# Locating a required maximum zone-centre phonon frequency without LO shift among crystals that contain molybdenum

Target: a maximum zone-centre phonon frequency without LO shift of 272 cm⁻¹ ± 20 cm⁻¹. Candidates: 10 crystals that contain molybdenum. Method: RPBE, SIESTA 5.4.2, one candidate per run. Earlier calculations give the following values of volume per atom for the candidates.

```
candidate          volume per atom (Å³)
TiMoN2 (P-3m1)                     10.1
HfMoN2 (P-3m1)                     11.2
RuMo (P4/mmm)                      15.1
WMo (CsCl type)                    16.2
NbMo7 (C2/m)                       16.3
NbMoN2 (P4/mmm)                    10.7
Al2Mo (CdI2 type)                  15.5
MoSiC2 (P-4m2)                     12.1
YMoSi (P4/nmm)                     19.8
MoC (WC type)                      10.5
```

Earlier work on crystals that contain molybdenum shows that a larger volume per atom is mostly found together with a lower maximum zone-centre phonon frequency without LO shift, and this is used to direct the search.

HfMoN2 is calculated first, giving a maximum zone-centre phonon frequency without LO shift of 515 cm⁻¹.

Above target. Next: Al2Mo, larger volume per atom (15.5 Å³). Result: 397 cm⁻¹.

Too high. Moving to a larger volume per atom, the search takes NbMo7, whose volume per atom is 16.3 Å³, and obtains 264 cm⁻¹.

The search stops at NbMo7, whose result of 264 cm⁻¹ meets the target. Total: three runs.